**Adjusting biaxial strain in the (0001) plane to reach a chosen density of states near the Fermi level in NbMnAs2 (P-3m1)**

Task: set the biaxial strain in the (0001) plane so that the density of states near the Fermi level of NbMnAs2 (P-3m1) is 0.70 states/eV per atom, within 0.01 states/eV per atom. Method: PBEsol. Program: GPAW 26.7.0. Only the settings -2, -1, 0, +1 and +2 % can be computed.

Start at -1 %. The run gives 0.56 states/eV per atom.

The value is too low. One run does not show the direction. A second run at +1 % gives 0.65 states/eV per atom.

A linear estimate from the last two runs gives about +2.1 %. The run is made at +2 %, the nearest setting. Result: 0.70 states/eV per atom.

This lies within the tolerance. The search is complete after three runs.